Finding the biaxial strain in its plane that gives Re2WSe3S3 (single layer) a target mean nearest-neighbour distance

At which biaxial strain in its plane does the mean nearest-neighbour distance of Re2WSe3S3 (single layer) come to 2.406 Å, within 0.001 Å? Calculations with PET-OMAD-S in UPET answer this. The data set covers -2, -1, 0, +1 and +2 % and no intermediate settings.

A first calculation at +1 % yields 2.422 Å.
It is known that stretching a crystal usually moves its atoms apart. With the current value too high, the next setting is 0 %, and it gives 2.416 Å.
A straight line through the last two runs reaches the target at about -1.7 %. The nearest available setting is -2 %, which gives 2.405 Å.
With the target of 2.406 Å met within the tolerance, the search ends.